## Finding the biaxial strain in the (10-10) plane that gives ZnGeO3 (R3c) a chosen band gap

The question is which biaxial strain in the (10-10) plane brings the band gap of ZnGeO3 (R3c) to 1.309 eV, within 0.030 eV. Calculations with PBE in GPAW answer it. The set of possible settings is limited to -2, -1, 0, +1 and +2 %.

The search starts at -2 %. The result is 1.548 eV. The first setting lay at the edge of the range. The resulting value was too high. The search could only continue in one direction. It continued with 0 %. The value there is 1.320 eV. The result lies within the tolerance. No further runs are needed.